## The strain along [110] under uniaxial stress at which BaSnO3 (cubic perovskite) attains a given volume per atom

At what strain along [110] under uniaxial stress does the volume per atom of BaSnO3 (cubic perovskite) come to 14.590 Å³, within 0.010 Å³? This is settled by calculations with PET-OMat-S in UPET 0.3.1. Calculations are available only at -1.5, -0.75, 0, +0.75 and +1.5 %.

Starting at 0 %, the result is 14.702 Å³. The result is too high, and because stretching a crystal usually gives it more volume, the search moves to −0.75 %, where the value is 14.643 Å³. By a linear estimate from the last two runs, the target lies at about −1.42 %. The nearest setting, −1.5 %, yields 14.585 Å³. This is close enough to the target, and three runs suffice.